## Searching among crystals of two elements for a given effective electron mass

The question addressed here is which of 14 crystals of two elements has an effective electron mass of 0.088 mₑ, within 0.020 mₑ. The effective electron mass is calculated with r2SCAN in GPAW 26.7.0 for one candidate at a time. As a starting point, the table below collects the band gap of each candidate, as obtained in earlier calculations.

| candidate | band gap (eV) |
|---|---|
| SiO2 (Fd-3m) | 6.05 |
| NaH (rock salt) | 4.40 |
| Si5Ge7 (C2) | 1.03 |
| CaSe (rock salt) | 2.54 |
| CsH (rock salt) | 2.67 |
| Al2Se3 (R3) | 1.59 |
| BaO (rock salt) | 2.38 |
| PbCl2 (rutile) | 3.41 |
| MgS (zinc blende) | 4.14 |
| SiO2 (P2_1) | 6.38 |
| SrI2 (fluorite) | 3.60 |
| Sn3N4 (I-43d) | 0.57 |
| GeC (zinc blende) | 1.91 |
| FeS2 (Pnnm) | 1.30 |

Earlier results for crystals of two elements show that those with a larger band gap mostly have a larger effective electron mass, and this trend guides the choice of candidates.

1. Starting with FeS2, the calculation gives an effective electron mass of 1.573 mₑ.
2. With the value too high, the next choice is Sn3N4, which has a smaller band gap of 0.57 eV and gives 0.097 mₑ.

This is accordingly the crystal that the search set out to find.